A target lattice parameter a of 5.07 Å, with a tolerance of 0.01 Å, is set for CsKICl (P4/mmm). The required pressure is located by calculations with WC in SIESTA 5.4.2. The available settings are limited to 0, 0.5, 1 and 2 GPa.

The search is started at 2 GPa, where 4.93 Å is obtained. Because pressure usually shortens the lattice parameters, and the value so far is too low, the search was moved to 1 GPa. A value of 5.01 Å was found. The last step went the right way but not far enough, so 0 GPa, further on, is run next. It gives 5.13 Å. By linear estimate, the target should be reached at about 0.50 GPa. The next run is therefore made at 0.5 GPa, which gives 5.07 Å. This lies within the tolerance of the target, and the search is stopped here.